The search varies the pressure until the lattice parameter a of Ir (fcc) matches 3.8260 Å within 0.0020 Å, using rSCAN in GPAW 26.7.0. Runs are possible at 0, 5, 10 and 15 GPa only.

The search begins at 15 GPa, which yields 3.7969 Å. The value so far is too low. Since pressure usually shortens the lattice parameters, the search moves to 5 GPa, which gives 3.8270 Å. With this result inside the tolerance, the search concludes after two runs.